The search concerned 12 crystals that contain titanium. A Debye temperature of 1074.57 K, with a tolerance of 30.00 K, was to be found, and the candidates were calculated one at a time at the PBEsol level with Quantum ESPRESSO 7.5. Known values of the mean atomic mass for the candidates are listed as follows.

```
candidate,structure,mean atomic mass (u)
Ti3InN4,Pm-3m,39.31
TiSiPb2O6,Fm-3m,58.63
Ti2BeRu,P4/mmm,51.45
ZrHfTiGeO8,I-4,43.18
TiGaN2,P4/mmm,36.40
ZrTi2B6,R-3m,27.98
LiTi2N3,Cmcm,24.12
TiTaCN,P4/mmm,63.71
TiSi5N8,F-43m,21.45
TiRhAs,half-Heusler,75.23
HfTi2C3,I4/mmm,51.71
TiTa2CN2,P-6m2,74.97
```

In earlier results for crystals that contain titanium, candidates with a higher mean atomic mass mostly showed a lower Debye temperature. The search is directed accordingly.

HfTi2C3 was calculated first, yielding a Debye temperature of 716.19 K. A result below the target was obtained, so TiSi5N8 was selected, having a lower mean atomic mass of 21.45 u. The calculation gave 1061.78 K. The target of 1074.57 K is thus met within the tolerance, and the search is concluded after two runs.